Calculations with MACE-MPA-0 in MACE are used to identify which of 12 crystals that contain lead has a formation energy of -1.2636 eV/atom, to within 0.1000 eV/atom. They are done one candidate at a time. The following table gives the mean nearest-neighbour distance of the candidates, as obtained in earlier calculations.

| candidate | mean nearest-neighbour distance (Å) |
|---|---|
| BaSrPb2O6 (Fm-3m) | 2.3386 |
| BeCdPb2As4 (I-42m) | 2.4446 |
| SrZrNbPbO6 (I-4) | 2.1864 |
| Pb2SeS (P-4m2) | 2.9061 |
| RuGePb2O6 (I4/m) | 2.0913 |
| BaGe2PbO6 (P4/mmm) | 2.1287 |
| SnPb5O8 (P4_22_12) | 2.1663 |
| Ge3Sn7Pb2 (P3m1) | 2.7332 |
| Sc2ZrPbO6 (R32) | 2.0752 |
| SiPbO4 (P2_1) | 1.7839 |
| Ba2SrPb3O9 (Cmmm) | 2.3243 |
| MnCo2Pb (Heusler) | 2.6605 |

The choice is guided by earlier results for crystals that contain lead, which show that those with a larger mean nearest-neighbour distance mostly have a higher formation energy.

The calculation for SiPbO4, the first candidate, yields -1.8487 eV/atom.

Too low. We move to a larger mean nearest-neighbour distance and take RuGePb2O6, whose mean nearest-neighbour distance is 2.0913 Å. The result is -1.2511 eV/atom.

The result falls within the tolerance, and the search among the crystals stops here after two runs.